**Screening crystals that contain aluminium for a chosen bulk modulus**

In this exercise, the bulk modulus of 12 crystals that contain aluminium is calculated candidate by candidate with SevenNet-l3i5 in SevenNet, until one is found at 121.2 GPa within 8.0 GPa. The mean nearest-neighbour distance of each candidate is known from earlier calculations and is listed in the following table.

```
candidate,mean nearest-neighbour distance (Å)
Al4CoIr2 (R-3m),2.54
Al3Ga2Sb2P3 (R3m),2.44
Al3CoNiPt (P4mm),2.50
Al2GaIn5As2P6 (Cm),2.49
Al2Cu2Rh (R3m),2.56
CaAl2C2 (P-3m1),2.19
AlBN2 (R3m),1.66
TaNbAl2O8 (I-4),1.84
GaAlN2 (P4/mmm),2.09
AlGa2P3 (Imm2),2.37
Al4NiCu (P4/mmm),2.47
Al3GaSb2As2 (Pmm2),2.57
```

The choice is guided by a tendency seen in earlier results for crystals that contain aluminium: a larger mean nearest-neighbour distance mostly goes with a lower bulk modulus. The search starts at AlGa2P3, whose calculated bulk modulus is 78.4 GPa. The result falls short of the target. We therefore turn to GaAlN2, whose mean nearest-neighbour distance is smaller at 2.09 Å, and obtain 246.8 GPa. Since the value is too high, the next candidate should have a larger mean nearest-neighbour distance. We choose CaAl2C2 (2.19 Å), which gives 118.5 GPa. This meets the requirement, and the search is complete after three runs.